A lattice parameter c of 8.147 Å, within 0.010 Å, was sought for Ba2NbSnO6 (P4/mmm) by varying the pressure. All runs were performed with PBEsol in SIESTA 5.4.2. Calculations can be performed only at the following settings: 0, 5, 10 and 15 GPa.

A first run was made at 0 GPa and gave 8.357 Å. Because pressure usually shortens the lattice parameters, a value that is too high indicates on which side the next setting should lie. Accordingly, 10 GPa was tried, with a result of 8.147 Å. At 10 GPa, the result of 8.147 Å satisfies the target of 8.147 Å, so that two runs sufficed.